The density of TiS2 (CdI2 type) depends on the strain along [0001] under uniaxial stress. We seek the setting that gives 3.213 g/cm³, within 0.006 g/cm³, using calculations with r2SCAN+D3(BJ) in GPAW 26.7.0. Runs may be carried out at -2, -1, 0, +1 and +2 %, and at no other settings.

Starting at 0 %, we obtain 3.268 g/cm³.

We know from physics that stretching a crystal usually lowers its density. With the present value too high, the appropriate next setting is +2 %, and the calculation there gives 3.210 g/cm³.

This agrees with the target within the tolerance, and the search concludes.